The question here is which of 9 crystals of space group P3m1 has a density of 5.33 g/cm³, within 0.10 g/cm³. We calculate the density for one candidate at a time, using r2SCAN+D4 in VASP.

The table below lists the mean atomic mass of each candidate, which is already known.

| candidate | mean atomic mass (u) |
|---|---|
| Cd6TeSe3S2 | 92 |
| MgCd2Se3 | 81 |
| MgHgTe2 | 120 |
| Al4TeSeS2 | 47 |
| MgZn3S4 | 44 |
| Zn2NCl | 45 |
| GaIn3Te4 | 116 |
| MgHgO2 | 64 |
| Cd2HgSe3 | 110 |

To choose among the candidates, we relied on a trend seen in earlier results for crystals of space group P3m1: a higher mean atomic mass mostly comes with a higher density.

1. First we calculate Cd2HgSe3 and obtain 6.35 g/cm³.
2. To bring the value down, we take MgCd2Se3, which has a lower mean atomic mass (81 u). This gives 4.85 g/cm³.
3. A straight-line estimate through the latest two results gives a mean atomic mass of about 90 u. Of the candidates not yet calculated, Cd6TeSe3S2 lies nearest, at 92 u, and yields 5.38 g/cm³.

This is within the tolerance of the target value, so this crystal is the one we wanted and no further candidates need to be checked.